Candidates are drawn from 9 crystals of space group R-3m that contain oxygen, and for each in turn the Grüneisen parameter is calculated with PBEsol in Quantum ESPRESSO 7.5. The aim is a value of 1.683, within 0.020. Earlier calculations give the bulk modulus of every candidate, as set out in the following table.

```
candidate  bulk modulus (GPa)
RbTlO2                  80.72
Zr2CO                  216.74
KTlO2                   82.71
NaScO2                 111.81
LiRhO2                 130.54
RbLaO2                  71.64
Ba2CuClO2               48.41
LaCuO2                 111.08
LiGaO2                 134.49
```

In earlier results for crystals of space group R-3m that contain oxygen, those with a higher bulk modulus have mostly shown a larger Grüneisen parameter. The search makes use of this.

The search begins with NaScO2, which gives 1.499. The result falls short of the target. The next candidate is therefore LiGaO2, whose bulk modulus is higher at 134.49 GPa, and it yields 1.553. The value lies below the target, so Zr2CO, whose bulk modulus of 216.74 GPa is higher, is calculated next, giving 1.666. That result is within the tolerance, and this crystal is therefore the one sought.